We sought the volume per atom at which the pressure of Be (fcc) reaches 5.2 GPa, within 0.8 GPa, using RPBE calculations in VASP 6.6.1. Within this study, runs can be made at 7.124, 7.448, 7.772, 7.874, 8.095, 8.743 and 9.067 Å³ and at no other setting.

Our initial setting of 8.095 Å³ gives 0.0 GPa. At this stage the result was too low. It is known that a smaller volume means a higher pressure, so 7.448 Å³ was chosen next, giving 11.0 GPa. The linear estimate from the last two runs is about 7.79 Å³. Choosing the nearest setting, 7.772 Å³, gives 5.0 GPa. Since this result is within the tolerance, no further runs were needed. In total, the search took three runs.